Screening point defects in crystals that contain ruthenium for a target defect formation energy

The question here is which of 9 point defects in crystals that contain ruthenium has a defect formation energy of 3.685 eV, within 0.080 eV. The defect formation energy is calculated for one candidate at a time with LDA in the unnamed plane-wave code.

Earlier calculations already provide the maximum shift of a host atom for every candidate, and these values are collected in the following table.

```
candidate,crystal structure,defect,max. shift of a host atom (Å)
NiRuSi2,P2_1,"Ru vacancy, cell of 31 atoms",0.2
EuRu4P12,Im-3,"Ru-on-P antisite, cell of 34 atoms",0.2
La7PdRuTe2,Cm,"Ru-on-La antisite (site 1 of 7), cell of 33 atoms",0.8
Y2Ru2O7,Fd-3m,"O vacancy (next to 4 Y), cell of 43 atoms",0.2
Ru3OsB8,Amm2,"N interstitial, cell of 37 atoms",0.5
Ru3Mo,P6_3/mmc,"Mo vacancy, cell of 23 atoms",0.1
RuSi,P2_13,"Si vacancy, cell of 31 atoms",0.1
CoPd2RuSi8,P2/m,"Si vacancy (next to 2 Co, 1 Pd, 1 Ru and 6 Si), cell of 23 atoms",0.2
TaNbRu6,C2/m,"Ta vacancy, cell of 31 atoms",0.1
```

Since, among point defects in crystals that contain ruthenium, the defect formation energy has mostly been lower where the maximum shift of a host atom is larger, the workflow takes this into account when choosing the next candidate. The first calculation, for the Ru vacancy in NiRuSi2, yields 2.173 eV. This is too low, so the next candidate should have a smaller maximum shift of a host atom. The choice is the Mo vacancy in Ru3Mo, whose maximum shift of a host atom is 0.1 Å, and it gives 3.686 eV. This crystal is therefore the one the search was looking for, and the search ends after two runs.